Our aim is to tune the pressure until the volume per atom of CuScO2 (P-6m2) equals 11.6 Å³ within 0.1 Å³, with every step computed using PET-OMat-S+D3(BJ) in UPET. For this question we are restricted to runs at 0, 2.5, 5 and 7.5 GPa.

We begin at 0 GPa, where the calculation yields 12.1 Å³. The result up to this point is too high. It is known that pressure lowers the volume per atom, so the setting has to be shifted accordingly, and with 5 GPa the calculation gives 11.8 Å³.

Drawing a straight line through the two latest results, we expect the target near 8.3 GPa. We therefore run at 7.5 GPa, the closest setting available, and obtain 11.6 Å³. That is within the tolerance around the target of 11.6 Å³, which brings the search to an end.